Our goal: tune the pressure until the lattice parameter c of InCoAgAu (I-4m2) comes to 6.20 Å, to within 0.01 Å. Each run is a PBEsol calculation done in VASP 6.6.1. The list of possible settings is short: 0, 1.5, 3 and 6 GPa. Nothing outside that list can be run.

At 0 GPa, our first calculation comes out at 6.23 Å. The value so far is too high. We know that pressure usually shortens the lattice parameters, so the next setting should be on the side this points to. That is 3 GPa, and it gives 6.15 Å. A straight line through the last two runs reaches the target at about 1.1 GPa. The nearest setting we can use is 1.5 GPa, and it gives 6.20 Å. This is close enough to 6.20 Å, and we can stop after three runs.